Selecting from crystals of space group Cmmm that contain palladium by net spin moment per atom

With LDA in SIESTA, the net spin moment per atom of 8 crystals of space group Cmmm that contain palladium is calculated in turn to find one within 0.05 μB of 0.54 μB. All structures had first been relaxed, using PBEsol. The table lists the density of states near the Fermi level of each candidate from earlier calculations.

```
candidate    DOS within 0.2 eV of the Fermi level (states/eV per atom)
Fe3Pd                                                             1.07
MnFePdPt                                                          1.06
MnCo2Pd5                                                          1.07
Fe2PdPt                                                           0.66
MnNi2Pd2Pt3                                                       1.44
Co3Pd                                                             1.19
Ni3Pd                                                             1.68
Ni2PdPt                                                           1.66
```

Among crystals of space group Cmmm that contain palladium, a higher density of states near the Fermi level mostly goes with lower values of net spin moment per atom, according to earlier results. The search uses this.

Calculated first, MnCo2Pd5 gives 1.13 μB.

This is above the target. A candidate with a higher density of states near the Fermi level should help, and Co3Pd has one, at 1.19 states/eV per atom. Its result is 1.34 μB.

Moving to Co3Pd took the result away from the target, so the density of states near the Fermi level is only a rough guide. The search goes on. Being too high, this value points to a crystal with a higher density of states near the Fermi level. Ni2PdPt, with 1.66 states/eV per atom, is calculated next and gives 0.50 μB.

Being close enough to 0.54 μB, this crystal ends the search.